Picking one of the crystals of space group I-4m2 by its minimum direct gap

The task was to find a crystal with a minimum direct gap of 6.898 eV, within 0.300 eV, among 11 crystals of space group I-4m2. Calculations used HSE06@PBE in GPAW, one crystal after another. The crystal structures had been relaxed with PBE before these calculations.

The mean atomic mass did not need calculating. It was known for all candidates, as follows.

| candidate | mean atomic mass (u) |
|---|---|
| KGaF4 | 31 |
| Al2GaP3 | 36 |
| RbGaF4 | 39 |
| Al3As2N | 41 |
| AlIn2P3 | 58 |
| NaGaF4 | 28 |
| Cd3Se2S | 88 |
| AlIn2N3 | 50 |
| Cd3Te2S | 104 |
| ZrHfO4 | 56 |
| CsGaF4 | 46 |

Among crystals of space group I-4m2, a higher mean atomic mass had mostly gone with a smaller minimum direct gap in earlier results. We used this to choose. The first candidate was Al3As2N. Its minimum direct gap came out as 0.904 eV. Below the target. A crystal with a lower mean atomic mass was needed. We took NaGaF4 (28 u), which gave 6.893 eV. That result lay within the tolerance. This was the crystal looked for, found after two runs.